The question is at which biaxial strain in the (001) plane the density of ZrHf2TiO8 (Pm) reaches 7.881 g/cm³, within 0.010 g/cm³, and PET-MAD-S 1.6 calculations in UPET are used to find it. The calculations can only be done at -2.4, -1.6, -0.8 and 0 %, not at values in between.

At 0 %, the first result is 7.668 g/cm³. The value so far is too low, and since stretching a crystal usually lowers its density, the next setting to try is -1.6 %, which gives 7.811 g/cm³. A straight line through the last two runs reaches the target at about -2.38 %. The nearest available setting is -2.4 %, which gives 7.882 g/cm³. That is within the tolerance of the target, so the search stops here.